## Finding the thickness of a film with (100) faces that gives MgO (P4_2/mnm) a chosen band gap

Task: find the thickness of a film with (100) faces that brings the band gap of MgO (P4_2/mnm) to 3.00 eV. The result may deviate by 0.01 eV. We compute with PBE in GPAW. The search is limited to the settings 5.6, 8.3, 11.1 and 13.9 Å.

The search begins at 8.3 Å. This gives 3.11 eV.
Too high. A single run cannot show the direction. The next run is at 5.6 Å. It yields 3.84 eV.
The value moved away from the target. So we switch sides and run at 11.1 Å. The result is 3.00 eV.
The target of 3.00 eV is met within the tolerance. The search stops here.